For SnSeS (P3m1), the biaxial strain in the (0001) plane is sought at which a minimum direct gap of 0.88 eV is obtained, with a tolerance of 0.03 eV. All runs were carried out with PBE+D3(BJ) in VASP 6.6.1. Runs can be carried out at -1.5, -0.75, 0, +0.75 and +1.5 % and at no other settings.

The initial run is performed at 0 % and gives 1.23 eV. The result exceeds the target. The direction of change cannot be inferred from one run alone, so a second run is made at -1.5 %. It gives 1.39 eV. The last change moved the result away from the target. The setting is therefore changed in the opposite direction, to +0.75 %, which gives 1.05 eV. The straight line through the two latest values crosses the target at roughly +1.88 %. Accordingly, +1.5 % is chosen as the nearest available setting, and 0.86 eV is obtained. At +1.5 %, the value of 0.86 eV meets the target of 0.88 eV, after four runs in total.